## Finding the biaxial strain in the (0001) plane that gives BN (P6_3/mmc) the wanted band gap

We searched for the biaxial strain in the (0001) plane that brings the band gap of BN (P6_3/mmc) to 3.871 eV within 0.010 eV, calculating each setting with LDA (VWN) in FLEUR MaX-R8.1. We took structures that had already been relaxed with r2SCAN+rVV10. The available runs are restricted to -2.4, -1.2, 0, +1.2 and +2.4 %, and intermediate settings were not computed.

The search began at −1.2 %, where the value is 4.043 eV. The value is above the target, but a single run gives no direction, so we tried −2.4 % next and obtained 4.096 eV. A linear estimate from the last two runs points to about +2.7 %. We used +2.4 %, as near to this as possible, and found 3.874 eV. This is within the tolerance, which ends the search after three runs.

All of these runs are collected in the following table in the order in which they were carried out.

```
strain (%)  band gap (eV)
−1.2                4.043
−2.4                4.096
2.4                 3.874
```